Which of the crystals that contain niobium has the wanted density

Which of 13 crystals that contain niobium has a density of 5.895 g/cm³, within 0.100 g/cm³? The density is calculated with SevenNet-0 in SevenNet, one candidate at a time.

Each candidate's mean atomic mass is known beforehand and shown in the table below.

| candidate | mean atomic mass (u) |
|---|---|
| Nb2V3Mo (R-3m) | 72.43 |
| CaNbO3 (R-3c) | 36.20 |
| KScNb2O6 (P4/mmm) | 36.59 |
| Na2NbSbO6 (R-3) | 35.66 |
| BaScNbSnO6 (R3m) | 48.99 |
| HfTaNb2O8 (Pmmm) | 56.10 |
| YScNb2O8 (P2) | 37.31 |
| ZrNbN2 (P-6m2) | 53.04 |
| Nb2O5 (Pmm2) | 37.97 |
| BaNaNb2O6 (P4/mmm) | 44.21 |
| NbW2 (Fmmm) | 153.53 |
| NbRuO4 (P2_1/c) | 43.00 |
| Nb2VNi (Ama2) | 73.86 |

Earlier results for crystals that contain niobium show that those with a higher mean atomic mass mostly have a higher density, and this guides the choice. For the first candidate, NbW2, the result is 15.134 g/cm³. Since the result is too high, BaScNbSnO6 is chosen for its lower mean atomic mass (48.99 u). It gives 5.606 g/cm³. Using a straight line through the last two results, the target mean atomic mass is about 52.16 u. Among the remaining candidates ZrNbN2 is closest, at 53.04 u, and yields 7.687 g/cm³. After three runs, no crystal matching the target of 5.895 g/cm³ was found. The results and the search rule place the required mean atomic mass between 48.99 u and 53.04 u. No remaining candidate lies in this interval. Closest so far: BaScNbSnO6, with 5.606 g/cm³.